Selecting from crystals that contain tungsten by formation energy

Among 14 crystals that contain tungsten, I searched for one whose formation energy is -1.113 eV/atom to within 0.040 eV/atom. Each candidate was calculated separately with rev-vdW-DF2 in VASP 6.6.1. From earlier calculations I already have the mean nearest-neighbour distance for every candidate, as shown in the following table.

| candidate | structure | mean nearest-neighbour distance (Å) |
|---|---|---|
| Ta2WN3 | R32 | 2.214 |
| PtWTe2Se2 | P2/m | 2.613 |
| WPF | P-6m2 | 2.417 |
| TaWO4 | P-6m2 | 2.066 |
| WMoTe3Se | Pmm2 | 2.669 |
| WSnS4 | Pmn2_1 | 2.420 |
| ReWTe2S2 | P-6m2 | 2.570 |
| W2MoSi6 | C222 | 2.569 |
| NbWMo2S8 | Pmm2 | 2.419 |
| TiWS4 | Cm | 2.412 |
| Nb3WTe7S | Pm | 2.729 |
| PdWSe2S2 | P2/m | 2.458 |
| TaW3Te8 | Imm2 | 2.744 |
| Nb2WMoS8 | Pmm2 | 2.428 |

For crystals that contain tungsten, earlier results show that a larger mean nearest-neighbour distance mostly goes with a higher formation energy, and I choose the next candidate on that basis.

I began with TaW3Te8, whose formation energy I calculated as -0.112 eV/atom. To bring the value down, I picked Nb2WMoS8, with a smaller mean nearest-neighbour distance (2.428 Å), and got -1.099 eV/atom. The calculation for Nb2WMoS8 gave -1.099 eV/atom, which meets the target of -1.113 eV/atom. The search took two runs.